Target: an effective electron mass of 0.10 mₑ, with a tolerance of 0.02 mₑ, from a pool of 11 crystals of three elements. We calculate candidates one by one with LDA in FLEUR MaX-R8.1. Before these calculations, the structures had been relaxed with PBEsol. We already have the minimum direct gap for all candidates from earlier calculations. Here they are.

<table>
<tr><th>candidate</th><th>structure</th><th>minimum direct gap (eV)</th></tr>
<tr><td>BaIF</td><td>P4/nmm</td><td>3.700</td></tr>
<tr><td>CuBS2</td><td>I-42d</td><td>1.623</td></tr>
<tr><td>Li2NiH4</td><td>I4/mmm</td><td>0.809</td></tr>
<tr><td>Cs3I2Br</td><td>P4/mmm</td><td>3.670</td></tr>
<tr><td>KPbF3</td><td>cubic perovskite</td><td>2.761</td></tr>
<tr><td>Sc4InN5</td><td>C2/m</td><td>1.274</td></tr>
<tr><td>CaMgO2</td><td>R-3m</td><td>4.337</td></tr>
<tr><td>CaAl2S4</td><td>spinel</td><td>2.481</td></tr>
<tr><td>ScGaN2</td><td>R-3m</td><td>2.786</td></tr>
<tr><td>MgHgS2</td><td>P3m1</td><td>0.630</td></tr>
<tr><td>Mg3PH3</td><td>Pm-3m</td><td>2.324</td></tr>
</table>

Earlier results for crystals of three elements show that those with a larger minimum direct gap mostly have a larger effective electron mass. We use this to choose the next candidate.

The first calculation, for BaIF, gives an effective electron mass of 0.47 mₑ. Too high. We move to a smaller minimum direct gap and take Sc4InN5, with 1.274 eV, which gives 0.41 mₑ. Too high, which points to a smaller minimum direct gap. MgHgS2, at 0.630 eV, gives 0.10 mₑ. The search stops with this crystal, since it is the one we were looking for.